The strain along [100] under uniaxial stress at which the mean nearest-neighbour distance of ScAlInN3 (Imm2) reaches 2.1327 Å, within 0.0010 Å, is determined from calculations with PBE in VASP. Runs can be carried out at -1.5, -1, -0.5 and 0 % and at no other settings.

The initial run is performed at 0 % and gives 2.1405 Å.

It is known that stretching a crystal usually moves its atoms apart. With the value so far too high, −0.5 % was therefore calculated next, giving 2.1351 Å.

Although the last step was in the correct direction, it was too small. A run at −1.5 %, further along, yields 2.1243 Å.

As the results at −1.5 % and −0.5 % lie on opposite sides of the target, −1 % is tried next, yielding 2.1296 Å.

The results for −1 % and −0.5 %, two adjacent settings, lie on either side of 2.1327 Å, and both lie outside the tolerance. −0.5 % gives the closest value, 2.1351 Å. A linear estimate between the two results places the target at about −0.72 %.